Search over pressure for the minimum direct gap of AlIn3Cu4O8 (P2/m)

For AlIn3Cu4O8 (P2/m), the pressure giving a minimum direct gap of 0.97 eV, within 0.01 eV, was sought. The runs used SCAN in VASP. All crystals were taken in structures that had already been relaxed with r2SCAN. Runs were available for 0, 2, 4 and 6 GPa, and only for these.

At 0 GPa, the starting point, the result was 0.89 eV.

The first run used a setting at one end of the range and gave a value that was too low. The search therefore moved to the only side left and tried 4 GPa, which gave 0.98 eV.

The search ended here, since the result was within the tolerance.